**Screening of point defects in crystals that contain silicon for a chosen substitution energy**

We seek, among 8 point defects in crystals that contain silicon, a crystal whose substitution energy equals 5.810 eV to within 0.200 eV. Each candidate is computed in turn with MACE-MPA-0 in MACE 0.3.16.

The table below lists the change in volume per atom of each candidate, known from earlier calculations.

| candidate | crystal structure | defect | change in volume (%) |
|---|---|---|---|
| ZnSiO3 | R3m | Ga-doped, cell of 35 atoms | -0.126 |
| Zr2HfSiO8 | I-4 | Ga-doped, cell of 48 atoms | 2.165 |
| ScGaSiGeO7 | P1 | Sn-doped, cell of 44 atoms | 2.415 |
| AlCuSiSe4 | Ama2 | Mg-doped, cell of 42 atoms | 2.083 |
| Si3N4 | P6_3/m | Sb-doped, cell of 28 atoms | 3.836 |
| CdCu2SiS4 | Pmn2_1 | Cl-doped, cell of 32 atoms | 1.807 |
| W2MoSi5Ge | Cm | Al-doped, cell of 36 atoms | -0.062 |
| Hf2SiGeO8 | I-4 | Zr-doped, cell of 24 atoms | 0.803 |

Within point defects in crystals that contain silicon, previous results link a larger change in volume per atom mostly to a higher substitution energy. The next candidate is chosen with this in mind. The first candidate, Ga-doped ZnSiO3, gives a substitution energy of -0.350 eV. A larger change in volume per atom is needed, and Sn-doped ScGaSiGeO7 (2.415 %) is calculated next, returning 0.609 eV. Next is Sb-doped Si3N4, whose change in volume per atom of 3.836 % is larger. Its result is 5.695 eV. This identifies the crystal sought, which concludes the search.